This entry records a search for the biaxial strain in the (001) plane that brings the mean nearest-neighbour distance of Zr5HfC3N3 (Cm) to 2.2758 Å, with a tolerance of 0.0030 Å. Each run uses PET-MAD-S 1.6 in UPET. Calculations are available only at -3.6, -2.4, -1.2 and 0 %.

Starting at 0 %, the result is 2.2937 Å.

At this stage the result is too high. It is known that stretching a crystal usually moves its atoms apart, so the search moved to -1.2 %, which gave 2.2768 Å. This meets the target within the tolerance, so the search is complete after two runs.